## Which shear strain between [110] and [001] gives Fe4Co4N (I4/mmm) the wanted mean nearest-neighbour distance

Target: a mean nearest-neighbour distance of 1.9950 Å for Fe4Co4N (I4/mmm), within 0.0005 Å. The shear strain between [110] and [001] is varied. Runs use PBEsol in VASP 6.6.1. Runs are available only at 0, +1.2, +2.4 and +3.6 %.

First run: 0 %, giving 2.0012 Å. First run: extreme setting, value too high. Remaining settings lie on one side. Run at +1.2 % gives 1.9980 Å.

The last two runs, joined by a straight line, point to about +2.3 %. The closest available setting is +2.4 %, which gives 1.9950 Å. That is close enough to 1.9950 Å. Search done after three runs.